A survey of crystals that contain germanium for a chosen shear modulus

Which of 9 crystals that contain germanium has a shear modulus of 66 GPa, within 1 GPa? The shear modulus is determined for one candidate at a time with SIESTA using LDA. The table below lists the formation energy of each candidate, taken from earlier calculations.

| candidate | formation energy (eV/atom) |
|---|---|
| Zn2GeSnAs4 (I-4) | -0.0773 |
| Si6GeSn (R3m) | 0.0666 |
| ZrPtGe (half-Heusler) | -1.0282 |
| Li2CdGe (Heusler) | -0.3297 |
| SiGe4Sn3 (P-43m) | 0.0494 |
| SrGeS3 (cubic perovskite) | -1.0192 |
| Ge2Pb3C (I-4m2) | 0.8060 |
| Ge2SeS (R-3m) | -0.3484 |
| GeS (rock salt) | -0.4374 |

For crystals that contain germanium, earlier results show that the formation energy and the shear modulus mostly move in opposite directions, with a higher formation energy usually coinciding with a lower shear modulus, and the search made use of this.

1. The first calculation, for Li2CdGe, returns 29 GPa.
2. As the result falls short of the target, the search turns to a crystal with a lower formation energy, namely ZrPtGe (-1.0282 eV/atom), and obtains 66 GPa.

This crystal is therefore the one that was sought, and the search ended there.